Among 15 crystals that contain scandium, one was sought with a density of 3.076 g/cm³, within 0.200 g/cm³. The r2SCAN calculations, run in VASP, took one candidate at a time.

Each candidate's mean atomic mass was already available and is listed below.

| candidate | mean atomic mass (u) |
|---|---|
| ScB12 (Fm-3m) | 13.4 |
| ScAgGe3 (cubic perovskite) | 74.1 |
| ScIn3 (Cu3Au type) | 97.4 |
| Sc2Al (Immm) | 39.0 |
| NaScTe2 (P4/mmm) | 80.8 |
| ScAl7N8 (Cm) | 21.6 |
| ScF3 (ReO3 type) | 25.5 |
| ScBe3 (I4/mmm) | 18.0 |
| ScPt3Sb (Pm-3m) | 150.4 |
| Sc3F (Cu3Au type) | 38.5 |
| MgScF3 (cubic perovskite) | 25.3 |
| ScCu (rock salt) | 54.3 |
| ScAl3N4 (Cm) | 22.7 |
| ScAgTe2 (R-3m) | 102.0 |
| Sc2Al (P6_3/mmc) | 39.0 |

Among crystals that contain scandium, a higher mean atomic mass had mostly gone together with a higher density in earlier results. The search made use of this.

ScAgGe3 was calculated first. Its density came to 5.193 g/cm³. Too high, and the search moved to a lower mean atomic mass, choosing Sc3F (38.5 u), which gave 2.907 g/cm³. That was close enough to 3.076 g/cm³, so this crystal was the one the search had been looking for. It took two runs.